# Mg2Zn3O5 (Cm): reaching a target volume per atom by varying the share of Zn replaced by Cd

The aim is a volume per atom of 12.99 Å³ for Mg2Zn3O5 (Cm), within 0.20 Å³, by changing the share of Zn replaced by Cd. Each setting was calculated with PBEsol, using VASP 6.6.1. Keep in mind that we can only run the calculations at 0, 33.3, 66.7 and 100 %, so the answer has to be one of those settings.

I started at 66.7 %, which gives 13.42 Å³.

The value is too high, but a single run cannot show which way the setting should change. A second run at 33.3 % gives 12.62 Å³. No setting hits the target. The results for 33.3 % and 66.7 %, which are neighbours in the range, bracket 12.99 Å³, but neither is within the tolerance. The closer of the two is 33.3 %, at 12.62 Å³. A straight line between them reaches 12.99 Å³ at about 49 %.